### Which of the crystals that contain zinc meets a target mean nearest-neighbour distance

Here the question is which of 11 crystals that contain zinc reaches a mean nearest-neighbour distance of 1.910 Å, within 0.030 Å. We answer it by calculating one candidate after another with SevenNet-0 in SevenNet. The known mean atomic mass of the candidates is collected in the following table.

<table>
<tr><th>candidate</th><th>mean atomic mass (u)</th></tr>
<tr><td>MgZn3S4 (Pmn2_1)</td><td>43.6</td></tr>
<tr><td>Zn2CdSe2S (P3m1)</td><td>72.2</td></tr>
<tr><td>MgZnF4 (Cmmm)</td><td>27.6</td></tr>
<tr><td>MgZnCo2F10 (C2)</td><td>28.4</td></tr>
<tr><td>ScZn2Ge (P4/mmm)</td><td>62.1</td></tr>
<tr><td>Zn3GeO4 (R3m)</td><td>41.6</td></tr>
<tr><td>ZnSiO3 (R-3)</td><td>28.3</td></tr>
<tr><td>ZnPdPb2O6 (R3)</td><td>68.2</td></tr>
<tr><td>Zn2CdSb2P4 (P-42m)</td><td>67.8</td></tr>
<tr><td>Mg6ZnO7 (R-3m)</td><td>23.1</td></tr>
<tr><td>Zn4PbS5 (R3m)</td><td>62.9</td></tr>
</table>

Earlier results for crystals that contain zinc show that those with a higher mean atomic mass mostly have a larger mean nearest-neighbour distance, and this guides the choice of the next candidate.

For the first candidate, ZnSiO3, the calculation gives 1.829 Å.

Too low, so we pick a crystal with a higher mean atomic mass. The choice is MgZnCo2F10, at 28.4 u, which gives 1.913 Å.

This crystal is the one the search looks for, so the search ends.